**Finding a crystal with a given bulk modulus among crystals that contain selenium**

Which of 12 crystals that contain selenium has a bulk modulus of 75.9 GPa, to within 2.0 GPa? Calculations with PET-MAD-S 1.6 in UPET, one candidate at a time, answer this. Earlier calculations give the following volumes per atom for the candidates.

| candidate | structure | volume per atom (Å³) |
|---|---|---|
| WSe3 | P6/mmm | 31.193 |
| Zn2Pb3Te4Se | C2/m | 32.387 |
| Li2AlInSe4 | I-4 | 24.752 |
| Pb3Se2S | Immm | 28.629 |
| Y2Nb2SeSN4 | P3m1 | 15.295 |
| GeSnSeS | P4/mmm | 23.710 |
| Hg3PtTeSe3 | P4/mmm | 23.329 |
| Mg2ZnCdSe4 | Pm | 26.007 |
| In4GeSb2Se | I-42m | 32.165 |
| MgCu5Se3S3 | P3m1 | 19.489 |
| InCuSeS | R3m | 22.647 |
| Cd8Te4Se3S | P3m1 | 31.519 |

For crystals that contain selenium, previous results suggest that the bulk modulus is usually lower when the volume per atom is larger. This steers the search. The search begins with Cd8Te4Se3S, giving 42.6 GPa. The value falls short of the target, which points to a smaller volume per atom. The next candidate is Mg2ZnCdSe4, with 26.007 Å³, giving 50.5 GPa. Too low, then, so we look for a smaller volume per atom and pick InCuSeS (22.647 Å³). The result is 56.1 GPa. Since the value is too low, a crystal with a smaller volume per atom comes next. That is MgCu5Se3S3, at 19.489 Å³, and it yields 76.3 GPa. This crystal is the one sought, which ends the search after four runs.